Goal: an in-plane stress of 1.80 GPa for ScRu (CsCl type), within 0.20 GPa, by choice of biaxial strain in the (001) plane. The runs are done with CHGNet 0.3.0 in the chgnet package. The choice of settings is limited to -1.5, -0.75, +0.75 and +1.5 %.

The first run, at +0.75 %, gives 0.98 GPa. So far the result is too low. We know that more stretching needs more tensile stress. This points to +1.5 % as the next setting, which gives 1.90 GPa. The result lies within the tolerance, and the target of 1.80 GPa is met after two runs. Interpolated between the runs, 1.80 GPa corresponds to about +1.418 %.